For Si2GeC (P3m1), the task is to find the biaxial strain in the (0001) plane at which the density equals 3.843 g/cm³ to within 0.005 g/cm³. The runs below are PBEsol calculations done in VASP. The set of allowed settings is limited to -1, -0.5, 0, +0.5 and +1 %.

We start at 0 %. This gives 3.872 g/cm³. We know that stretching a crystal usually lowers its density. With the current value too high, this points to +0.5 % as the next setting, which gives 3.842 g/cm³. Since this is close enough to 3.843 g/cm³, the search is complete. Between the runs, an interpolation gives about +0.483 % as the point where the value equals 3.843 g/cm³ exactly.